### Screening crystals that contain germanium for a target effective electron mass

One at a time, candidates from 9 crystals that contain germanium are calculated with optB88-vdW in VASP, until one shows an effective electron mass of 0.495 mₑ within 0.010 mₑ. The crystal structures had been relaxed with PBEsol before these calculations. The candidates and their minimum direct gap, as found in earlier calculations, are as follows.

```json
[
  {"candidate": "MgGePN", "structure": "P3m1", "minimum direct gap (eV)": 2.0},
  {"candidate": "SiGe5N8", "structure": "I-4", "minimum direct gap (eV)": 2.4},
  {"candidate": "Ge5Te2Se2S", "structure": "Cm", "minimum direct gap (eV)": 0.4},
  {"candidate": "Sc2SiGeO7", "structure": "Cm", "minimum direct gap (eV)": 4.6},
  {"candidate": "Ga2SiGeO7", "structure": "Cm", "minimum direct gap (eV)": 2.8},
  {"candidate": "Si2GeO6", "structure": "C222", "minimum direct gap (eV)": 4.5},
  {"candidate": "SiGe3O8", "structure": "C2", "minimum direct gap (eV)": 3.8},
  {"candidate": "Al2SiGeO7", "structure": "Cm", "minimum direct gap (eV)": 3.8},
  {"candidate": "SiGe3O8", "structure": "C2/m", "minimum direct gap (eV)": 2.2}
]
```

Earlier results for crystals that contain germanium show that those with a larger minimum direct gap mostly have a larger effective electron mass. This guides the choice of the next candidate. The search starts with Si2GeO6, whose effective electron mass comes out as 0.544 mₑ. That is too high, so a crystal with a smaller minimum direct gap comes next: SiGe3O8 (C2), whose minimum direct gap is 3.8 eV. It gives 0.498 mₑ. This is the crystal the search was looking for, found after two runs.